## Required biaxial strain in the (100) plane for a given mean nearest-neighbour distance of Co3NiCu4 (C2)

The question is at which biaxial strain in the (100) plane the mean nearest-neighbour distance of Co3NiCu4 (C2) reaches 2.4536 Å, within 0.0020 Å. I answer it with PBEsol calculations in VASP. I can run the calculation at -1, -0.5, 0, +0.5 and +1 % and at no other setting.

At +1 % the result is 2.4687 Å. It is known that stretching a crystal usually moves its atoms apart. The value I have is too high, so I stepped to 0 % on the appropriate side and obtained 2.4547 Å. The result is within tolerance of the target, so no further runs are needed. Total: two runs.